Using revPBE in Quantum ESPRESSO, we calculated the density for one candidate at a time in order to find which of 12 crystals that contain antimony reaches 7.288 g/cm³ within 0.200 g/cm³.

The following table gives the known mean atomic mass of each candidate.

| candidate | structure | mean atomic mass (u) |
|---|---|---|
| Ga3SbAsP | P3m1 | 73 |
| MnAuSb | half-Heusler | 125 |
| B3SbAsP | P3m1 | 43 |
| Nb3Sb | Pm-3n | 100 |
| InSb | wurtzite | 118 |
| Al3SbAsP | P3m1 | 51 |
| MnPtSb | half-Heusler | 124 |
| TiCoSb | half-Heusler | 76 |
| GaAlSb2 | P3m1 | 85 |
| AlSb | wurtzite | 74 |
| MnNiSb | half-Heusler | 78 |
| In3SbAsP | P3m1 | 95 |

Among crystals that contain antimony, earlier results show that a higher mean atomic mass generally goes with a higher density. This trend guided the choice of candidates. The initial candidate was MnAuSb, whose density came out at 8.980 g/cm³. With the result above the target, the search moved to Nb3Sb, whose mean atomic mass is lower at 100 u, and obtained 8.876 g/cm³. Since the value was too high, MnNiSb was calculated next, its mean atomic mass of 78 u being lower. The result was 7.333 g/cm³. As the value lies within the tolerance, this is the crystal sought, found after three runs.